**Which of the crystals of space group P-3m1 that contain nitrogen reaches the wanted Fermi velocity**

This section describes a search among 13 crystals of space group P-3m1 that contain nitrogen for a Fermi velocity of 3.927 ×10⁵ m/s, within a tolerance of 0.100 ×10⁵ m/s. Each candidate was calculated in turn with r2SCAN as implemented in VASP. Before these calculations, the structures were relaxed with a different method, PBEsol. For all candidates, the mean atomic mass is already known. The values are given in the following table.

\begin{tabular}{lr}
\hline
candidate & mean atomic mass (u) \\
\hline
WMoN2 & 77.0 \\
TiNbN2 & 42.2 \\
VMoN2 & 43.7 \\
ZrVN2 & 42.5 \\
HfTiN2 & 63.6 \\
ZrMoN2 & 53.8 \\
HfMoN2 & 75.6 \\
VWN2 & 65.7 \\
TaMoN2 & 76.2 \\
TiWN2 & 64.9 \\
NbMoN2 & 54.2 \\
TiMoN2 & 43.0 \\
CrMoN2 & 44.0 \\
\hline
\end{tabular}

For crystals of space group P-3m1 that contain nitrogen, earlier results indicate that the Fermi velocity is mostly higher where the mean atomic mass is higher. The choice of candidates follows this trend.

The search begins with NbMoN2. Its Fermi velocity is 6.253 ×10⁵ m/s. Too high a value calls for a lower mean atomic mass. The next candidate is TiNbN2, at 42.2 u, and it gives 3.067 ×10⁵ m/s. From the last two results, a straight line suggests a mean atomic mass of about 45.4 u. The nearest candidate still available is CrMoN2, with 44.0 u, and its result is 4.675 ×10⁵ m/s. This is above the target, so we turned to ZrVN2, whose mean atomic mass of 42.5 u is lower. Its result is 3.982 ×10⁵ m/s. With this result, the crystal is identified after four runs.